Runs with SevenNet-0+D3(BJ) in SevenNet are used to pin down the share of Se replaced by S at which the lattice parameter a of BiSbTe2Se (single layer) equals 4.2084 Å, to within 0.0020 Å. The set-up allows 0, 25, 50, 75 and 100 % only, so any answer has to come from one of these.

Starting at 25 %, the result is 4.1973 Å.

That is too low, and one run does not show which way to go, so a second run is made at 50 %. It gives 4.1871 Å.

The value moved away from the target, so we turn back and try 0 % on the other side, which gives 4.2078 Å.

This meets the target of 4.2084 Å to within the tolerance, and the search ends.